Target: a uniaxial stress of -7.805 GPa for SrTiO3 (cubic perovskite), within 0.700 GPa. Setting: strain along [111] under uniaxial stress. Method: PBEsol in SIESTA 5.4.2. Calculations are available only at -2.4, -1.2, +1.2 and +2.4 %.

We start at -1.2 %. This gives -3.615 GPa.

The current result is too high. It is known that more stretching needs more tensile stress. The search therefore moves to -2.4 %, which gives -7.340 GPa.

The result lies within the tolerance. The search ends after two runs.